**A target substitution energy among germanium-doped crystals**

We search 12 germanium-doped crystals for a substitution energy of 4.12 eV, within 0.20 eV. Candidates are calculated one by one with SevenNet-l3i5 in SevenNet.

The table below shows the change in volume per atom of each candidate, as found in earlier calculations.

| candidate | crystal structure | defect | change in volume (%) |
|---|---|---|---|
| Hf2SiSnO8 | I-4m2 | Ge-doped, cell of 48 atoms | -1.65 |
| Ga3Sb2As | P3m1 | Ge-doped, cell of 24 atoms | 0.89 |
| Cs3Sb2Br9 | P-3m1 | Ge-doped, cell of 28 atoms | -2.58 |
| TiTaSi4 | Amm2 | Ge-doped, cell of 30 atoms | 0.53 |
| Ga3In2Sb2As3 | R3m | Ge-doped, cell of 30 atoms | -1.57 |
| YSc2N3 | Cmcm | Ge-doped, cell of 24 atoms | 5.26 |
| Sc2InN3 | Immm | Ge-doped, cell of 30 atoms | 4.61 |
| SiPb | wurtzite | Ge-doped, cell of 36 atoms | -1.62 |
| SiP2 | Pa-3 | Ge-doped, cell of 24 atoms | 1.37 |
| Sr4SnO6 | R-3c | Ge-doped, cell of 44 atoms | -1.40 |
| GaAlN2 | Cm | Ge-doped, cell of 32 atoms | 0.52 |
| AlFeCo2 | Heusler | Ge-doped, cell of 32 atoms | 0.20 |

A guide for germanium-doped crystals: when the change in volume per atom is larger, the substitution energy is mostly higher. Earlier results show this. We start with Ge-doped Hf2SiSnO8, which gives -1.65 eV. The value is too low. Next comes Ge-doped YSc2N3, whose change in volume per atom is larger, at 5.26 %. It gives 4.75 eV. A linear estimate from the last two points gives a change in volume per atom of about 4.58 %. Of those left, Ge-doped Sc2InN3 comes nearest, with 4.61 %. It gives 4.21 eV. That matches the target of 4.12 eV. The search ends here.